This record follows a search through 12 crystals of space group Fm-3m that contain fluorine for a minimum direct gap of 4.06 eV, within 0.20 eV. Each candidate is calculated in turn with HSE06@PBE, using GPAW. All crystal structures were first relaxed with PBE, and the calculations were then done on those structures. For all candidates the mean atomic mass is already known. It is listed here.

```
candidate  mean atomic mass (u)
K2NaYF6                    30.4
BiF3                       66.5
Cs2KInF6                   53.4
RbKMg2F6                   28.7
RbKCd2F6                   46.3
MgZrF6                     28.7
Rb2NaYF6                   39.7
AsF3                       33.0
Rb2SiF6                    34.8
YF3                        36.5
Cs2TlBiF6                  79.3
Tl2SiF6                    61.2
```

Among crystals of space group Fm-3m that contain fluorine, a higher mean atomic mass has mostly gone with a smaller minimum direct gap in earlier results. We use this to pick the next candidate.

We start with MgZrF6. Its minimum direct gap is 9.47 eV. The result lies above the target, so the search moves to a higher mean atomic mass. Cs2TlBiF6, at 79.3 u, gives 4.11 eV. This crystal meets the target of 4.06 eV, and the search stops after two runs.